**Finding the strain along [001] under uniaxial stress that gives LiInO2 (I4_1/amd) a desired transverse strain**

The question here is at which strain along [001] under uniaxial stress the transverse strain of LiInO2 (I4_1/amd) reaches −0.386 %, within 0.040 %. Calculations with LDA in VASP 6.6.1 are used to answer it. Calculations are available only at the following settings: -2, -1, +1 and +2 %.

A first calculation at +1 % yields −0.207 %.
The value so far is too high. Since a crystal that is stretched in one direction usually shrinks across it, the next setting to try is +2 %, which gives −0.405 %.
That is close enough to the target of −0.386 %, and the search stops.
For reference, an interpolation between the runs gives about +1.90 % for exactly −0.386 %.